Which of 12 crystals that contain bromine has a minimum direct gap of 1.69 eV, within 0.20 eV? The minimum direct gap is calculated with HSE06@PBE in GPAW, one candidate at a time. The crystal structures were relaxed beforehand with PBEsol. Known mean atomic mass of the candidates:

| candidate | structure | mean atomic mass (u) |
|---|---|---|
| TlBiBr4 | Cmmm | 122 |
| CsPbBrCl2 | P4/mmm | 98 |
| AgBr | wurtzite | 94 |
| Cs3LiIBrCl2 | P4/mmm | 85 |
| Na3BrCl2 | I4/mmm | 37 |
| Cs2Pb2H3Br3 | Pmm2 | 92 |
| Na3LiBr4 | P-43m | 49 |
| Cd3Br2Cl2F2 | Fmmm | 67 |
| Cs2BrF | P4/mbm | 91 |
| Mg3Br4F2 | I4/mmm | 48 |
| Cs2IBr | Heusler | 118 |
| Sr5Br8Cl2 | P4/n | 77 |

For crystals that contain bromine, earlier results link a higher mean atomic mass to a smaller minimum direct gap in most cases, which helps pick the next candidate.

The first candidate is Cs3LiIBrCl2, with a minimum direct gap of 4.44 eV. The result exceeds the target, so a crystal with a higher mean atomic mass follows. TlBiBr4, with 122 u, gives 1.84 eV. That matches 1.69 eV within the tolerance. The search stops after two runs.